### Search over strain along [100] under uniaxial stress for a wanted volume per atom in Ba2CoHgO4 (P4/mmm)

At which strain along [100] under uniaxial stress does the volume per atom of Ba2CoHgO4 (P4/mmm) reach 17.563 Å³, within 0.009 Å³? Answered by PBEsol calculations in VASP 6.6.1. Runs are possible only at -0.75, 0, +0.75 and +1.5 %.

Beginning at 0 %: 17.445 Å³.

Stretching a crystal usually gives it more volume. With the value too low, this points to +1.5 %, which gives 17.567 Å³. That meets the target of 17.563 Å³ within tolerance after two runs. Search complete.